The aim is to identify, among 10 crystals that contain potassium, a crystal with a minimum direct gap of 4.080 eV within 0.200 eV, calculating the minimum direct gap of one candidate after another with PBE in FLEUR. The geometries are taken from an earlier relaxation carried out with LDA.

The following table lists the candidates with the mean atomic mass of each, taken as known.

| candidate | mean atomic mass (u) |
|---|---|
| K2ICl (R-3m) | 60.1 |
| KMgSb (P4/nmm) | 61.7 |
| K3Bi (P6_3/mmc) | 81.6 |
| RbKSn2O3 (R-3m) | 58.6 |
| K3ICl2 (P-6m2) | 52.5 |
| K2TaNbO6 (Fm-3m) | 44.8 |
| K4CdP2 (R-3m) | 47.2 |
| KF (rock salt) | 29.0 |
| K2Se (antifluorite) | 52.4 |
| RbKCl2 (P4/mmm) | 48.9 |

Within crystals that contain potassium, previous results suggest that a higher mean atomic mass usually comes with a smaller minimum direct gap, so the mean atomic mass serves as a guide. First to be calculated is K3Bi, which comes out at 0.240 eV. The value is too low, which points to a lower mean atomic mass. The next choice, K2ICl at 60.1 u, yields 4.053 eV. With this the result falls inside the tolerance, which identifies the crystal that was looked for.